The question is at which biaxial strain in the (001) plane the density of Ti2Pt2SiGe (P-4m2) reaches 9.34 g/cm³, within 0.01 g/cm³. Calculations with PBE in VASP 6.6.1 answer it. The available settings are limited to -1.6, -0.8, 0, +0.8 and +1.6 %.

A first calculation at 0 % yields 9.29 g/cm³.

At this point the value is too low. The relevant fact is that stretching a crystal usually lowers its density. This points to -1.6 % as the next setting. The run gives 9.40 g/cm³.

A straight line through the last two runs reaches the target at about -0.73 %. The nearest available setting is -0.8 %. It gives 9.34 g/cm³.

The result lies within the tolerance. The search took three runs in total.